The task: find one of 8 crystals of three elements whose minimum direct gap is 2.41 eV, within 0.09 eV. We calculate candidates one by one with r2SCAN+rVV10 in VASP 6.6.1.

We already know the formation energy of every candidate from earlier calculations. Here they are.

```
candidate          formation energy (eV/atom)
Ge2Bi2Se5 (P-3m1)                     -0.3077
GaIn2N3 (Cmcm)                        -0.1686
Sn3SO6 (Cmcm)                         -1.4859
Ga2PN (Amm2)                          -0.0511
InB3N4 (Imm2)                         -0.2274
Ge2SeS (Amm2)                         -0.2001
FePSe3 (R-3)                          -0.1532
MgGeO3 (P4mm)                         -2.1264
```

The choice follows a trend from earlier results for crystals of three elements: a higher formation energy mostly comes with a smaller minimum direct gap.

Ga2PN goes first. It gives 0.18 eV. We need a higher value, so we move to a lower formation energy. Sn3SO6 has -1.4859 eV/atom and gives 2.77 eV. We need a lower value, so we move to a higher formation energy. Ge2Bi2Se5 has -0.3077 eV/atom and gives 0.60 eV. The search ends here without a match. The results so far and the search rule place the wanted formation energy between -1.4859 eV/atom and -0.3077 eV/atom. No untried candidate falls in that range. The closest result is that of Sn3SO6, with 2.77 eV.